Biaxial strain in the (0001) plane as a handle on the density of Zn2SeS (P3m1)

The task is to find the biaxial strain in the (0001) plane that brings the density of Zn2SeS (P3m1) to 5.140 g/cm³, within 0.020 g/cm³, using PBEsol in VASP. Here the choice is fixed in advance: a run is possible at -4.5, -3, -1.5 and 0 % and at no other setting.

Our first run is at 0 %, and it returns 4.827 g/cm³. We are too low at this point. The physics helps here: stretching a crystal usually lowers its density. So we move to -3 %, and that gives 5.030 g/cm³. A straight line through the last two runs hits the target at about -4.6 %. The nearest available setting is -4.5 %, and there we get 5.137 g/cm³. That is within the tolerance, so we stop.